### Selecting among crystals of two elements by density

This memo describes a search among 10 crystals of two elements for a crystal whose density is 6.796 g/cm³, within 0.500 g/cm³. Each candidate is calculated in turn with rSCAN in VASP 6.6.1. The table below lists the mean atomic mass of each candidate, which is already known.

| candidate | mean atomic mass (u) |
|---|---|
| Ni3Pt (Cu3Au type) | 92.8 |
| FeW (CsCl type) | 119.8 |
| MgS (P6_3mc) | 28.2 |
| MgF2 (rutile) | 20.8 |
| ScN (zinc blende) | 29.5 |
| WO3 (ReO3 type) | 58.0 |
| SnC (zinc blende) | 65.4 |
| ScPt3 (Cu3Au type) | 157.5 |
| ZrC (NiAs type) | 51.6 |
| ZrH (P4_2/mmc) | 46.1 |

Since earlier results for crystals of two elements mostly pair a higher mean atomic mass with a higher density, the mean atomic mass of each candidate serves as a guide to its density. The search begins with ScPt3. Its density is 16.553 g/cm³. The result is above the target. We therefore move to a crystal with a lower mean atomic mass, namely WO3 (58.0 u), which gives 6.995 g/cm³. This is the crystal the search was looking for.